**Setting the lattice parameter a of YGa2 (P6/mmm) by varying the pressure**

For YGa2 (P6/mmm), the pressure giving a lattice parameter a of 4.128 Å (within 0.002 Å) is determined by a series of PBEsol runs in the unnamed code. Calculations are available for 0, 1, 2 and 4 GPa only.

Starting at 2 GPa, a value of 4.141 Å is obtained. So far the value is too high. 4 GPa is tried next, since pressure usually shortens the lattice parameters. It gives 4.128 Å. This result lies within the tolerance, so no further runs are made.